Finding the share of S replaced by Te at which MgAg2GeS4 (Ama2) has the required mean nearest-neighbour distance

At which share of S replaced by Te does the mean nearest-neighbour distance of MgAg2GeS4 (Ama2) reach 2.4645 Å, within 0.0200 Å? This is answered with PET-MAD-S 1.6+D3(BJ) calculations in UPET. Calculations can be carried out only at the following settings: 0, 25, 62.5, 87.5 and 100 %.

The first run, at 0 %, gives 2.3185 Å. With the first run at the end of the available range and its result too low, all remaining candidates lie on one side. 62.5 % is tried next and gives 2.4622 Å. That result lies within the tolerance, so the search stops here after two runs.